The biaxial strain in the (110) plane required for the density of Sn (diamond) to reach 5.790 g/cm³, within a tolerance of 0.006 g/cm³, is located by a series of GFN1-xTB runs in tblite. The accessible settings were limited to -1, -0.5, 0, +0.5 and +1 %, and no intermediate values were considered.

A value of 5.663 g/cm³ results from the initial calculation at +1 %. 0 % was tried next, because the value so far was too low and stretching a crystal usually lowers its density. It gave 5.726 g/cm³. Linear estimation based on the last two runs gives a setting of about -1.02 %. The run at -1 %, the closest available, results in 5.788 g/cm³. This result is within the tolerance, so the search was concluded.